This search targets a density of 8.44 g/cm³ (within 0.01 g/cm³) for PbTe (rock salt) by varying the strain along [001] under uniaxial stress. All runs use PBEsol in Quantum ESPRESSO. Calculations were feasible at -1.2, 0, +1.2 and +2.4 % and at no other setting.

My first run, at 0 %, gives 8.35 g/cm³.

At this point my result was too low. It is known that stretching a crystal usually lowers its density, so the next setting I chose was -1.2 %, and it yielded 8.44 g/cm³.

This matches the target of 8.44 g/cm³ within the tolerance, so I stopped the search after two runs.